**Finding the thickness of a film with (11-20) faces that gives RbSbF6 (R-3) the right electron affinity**

At what thickness of a film with (11-20) faces does RbSbF6 (R-3) arrive at an electron affinity of 4.95 eV, give or take 0.03 eV? The search below answers this with LDA calculations in CP2K. The geometry of each crystal came from an earlier relaxation with r2SCAN, a method other than the one used for the values here. Because runs can only be performed at 3.9, 7.7, 11.6 and 15.5 Å, the question comes down to choosing among these settings.

The first run, at 7.7 Å, gives 4.84 eV. Too low, then. With just one result there is no telling which way to turn, so the search tries 15.5 Å next and obtains 5.02 eV. As the target sits between the results at 7.7 Å and 15.5 Å, the setting 11.6 Å in between is tried next. The result is 4.94 eV. With that, the target of 4.95 eV is met within the tolerance, and three runs turned out to be enough.